This record covers a search among 12 aluminium-doped crystals that contain germanium for a change in volume per atom of 0.8 % within 0.1 %. The change in volume per atom of each candidate was calculated individually, using LDA in GPAW 26.7.0.

Earlier calculations had given the following values of distance to the site's neighbours for the candidates.

```
candidate,crystal structure,defect,mean distance to neighbours (Å)
Si9Ge,R3m,"Al-doped, cell of 40 atoms",2.4107
Si3Ge,P3m1,"Al-doped, cell of 36 atoms",2.4187
Si4Ge5Sn,I-4,"Al-doped, cell of 30 atoms",2.4436
Si2Ge,P3m1,"Al-doped, cell of 24 atoms",2.4164
SrLi2GeS4,I-42m,"Al-doped, +0.8% biaxial strain in the (001) plane, cell of 32 atoms",2.2325
Si6Ge5C,Cm,"Al-doped, cell of 36 atoms",2.3913
Si3Ge3N8,R3,"Al-doped, cell of 28 atoms",1.8370
Ge3C,R3m,"Al-doped, cell of 28 atoms",2.1374
Y2Ti2SiGe,P4mm,"Al-doped, cell of 24 atoms",2.8733
MgZnGe2O6,R3,"Al-doped, cell of 40 atoms",1.9022
Si7Ge,R3m,"Al-doped, cell of 32 atoms",2.4017
SiGe,wurtzite,"Al-doped, cell of 36 atoms",2.4293
```

The candidates were ordered using a trend found in earlier results for aluminium-doped crystals that contain germanium: those with a larger distance to the site's neighbours mostly had a larger change in volume per atom.

1. Run one was done for Al-doped Si3Ge and gave 0.6 %.
2. With the result too low, the search moved to a larger distance to the site's neighbours: Al-doped Si4Ge5Sn (2.4436 Å), which gave 0.7 %.

The requirement was met, and no further crystals were examined.